Among 8 crystals of space group P3_121 that contain oxygen, one with a minimum direct gap of 6.517 eV, within 0.200 eV, is sought. Candidates are calculated one at a time with r2SCAN in VASP. The mean atomic mass of each candidate is already known:

```
candidate,mean atomic mass (u)
BPO4,17.6
GaPO4,27.4
InPO4,35.0
InSbO4,50.1
TiO2,26.6
AlPO4,20.3
GeO2,34.9
In2O3,55.5
```

Earlier results for crystals of space group P3_121 that contain oxygen show that those with a higher mean atomic mass mostly have lower values of minimum direct gap. This guides the choice. For InPO4, the first candidate, the minimum direct gap is 3.894 eV. Too low. Moving to a lower mean atomic mass, the next candidate is AlPO4 (20.3 u), which yields 6.631 eV. This crystal is the one looked for, found after two runs.